# Finding, among crystals that contain iron, a crystal that meets a required maximum atomic spin moment

Which of 13 crystals that contain iron has a maximum atomic spin moment of 0.92 μB, within 0.10 μB? Calculations with LDA in Quantum ESPRESSO answer this, one candidate at a time. All structures had first been relaxed with rev-vdW-DF2, and the present calculations were carried out on these relaxed structures.

As a starting point, the following table lists the density of states near the Fermi level for each candidate, as known from earlier calculations.

| candidate | DOS within 0.2 eV of the Fermi level (states/eV per atom) |
|---|---|
| CrFeBr4 (Cm) | 0.88 |
| FeCuI4 (P2/m) | 1.06 |
| FeTe2 (P6_3/mmc) | 0.76 |
| FeI2 (CdI2 type) | 1.25 |
| TaFeTe4 (P2/m) | 0.58 |
| FeCl3 (P6_3/mcm) | 0.72 |
| LiFeH4 (Cmmm) | 0.42 |
| NbFeSe4 (P-6m2) | 0.73 |
| FeCl2 (CdI2 type) | 0.82 |
| FeCl2 (R-3m) | 0.82 |
| Ga2FeS4 (P-3m1) | 0.59 |
| FeCl2 (P-3m1) | 0.82 |
| FeClO (Pmmn) | 1.08 |

Previous calculations on crystals that contain iron indicate that the maximum atomic spin moment is mostly larger where the density of states near the Fermi level is higher. This relation, limited to crystals that contain iron, is used to choose the next candidate.

1. The first candidate is FeCuI4, whose maximum atomic spin moment comes out as 3.45 μB.
2. Since the result exceeds the target, we turn to a lower density of states near the Fermi level and take TaFeTe4, with 0.58 states/eV per atom, which gives 0.84 μB.

This is the crystal that was sought, and the search ends here.